The biaxial strain in the (100) plane is sought at which the density of HgCdTe2 (P-4m2) comes to 6.999 g/cm³, to within 0.020 g/cm³. Runs use Stillinger-Weber with LAMMPS 22 Jul 2025. The entries for this crystal cover -1, 0, +1 and +2 % and no other settings.

The first run, at 0 %, gives 6.971 g/cm³. The last result is too low. As stretching a crystal usually lowers its density, the next candidate is -1 %, whose run gives 7.048 g/cm³. Between the neighbouring settings -1 % and 0 %, the result crosses the target of 6.999 g/cm³, but both values miss the tolerance. Closest is 0 %, giving 6.971 g/cm³. A straight line through the two results meets the target at roughly -0.4 %.